We search for the share of Ge replaced by Pb that brings the mean nearest-neighbour distance of ScTaGe4 (F222) to 2.940 Å within 0.020 Å, using PBE in VASP. Runs are available at 0, 25, 50, 75 and 100 % and at no other setting.

Our first run uses 50 % and returns 2.857 Å. The result is too low. One point does not fix the direction, so we test 100 %, which yields 3.021 Å.

From the last two runs, a linear estimate puts the target at about 75 %. The run at 75 %, the nearest available setting, returns 2.934 Å. The value is close enough to the target, so the search concludes after three runs.

All runs described so far appear below, listed in the order of execution.

| share replaced (%) | mean nearest-neighbour distance (Å) |
|---|---|
| 50 | 2.857 |
| 100 | 3.021 |
| 75 | 2.934 |